Take Cd2Sb2O7 (Fd-3m). We change its biaxial strain in the (001) plane until the mean nearest-neighbour distance is 2.064 Å, within 0.001 Å. The calculations are PBE, done in VASP. There are runs at -3, -2, -1 and 0 %. Those are the only settings we can use.

We start at 0 %. The result is 2.072 Å. Right now we are too high. From physics, stretching a crystal usually moves its atoms apart. So the next run should use -2 %. That run gives 2.055 Å.

From a straight line through the last two runs, the target sits at roughly -0.9 %. Running at -1 %, the closest option, gives 2.064 Å. This meets the target 2.064 Å within the tolerance. No more runs are needed.

Below is the full list of runs. Each row is one run, in the order it was made.

| strain (%) | mean nearest-neighbour distance (Å) |
|---|---|
| 0 | 2.072 |
| -2 | 2.055 |
| -1 | 2.064 |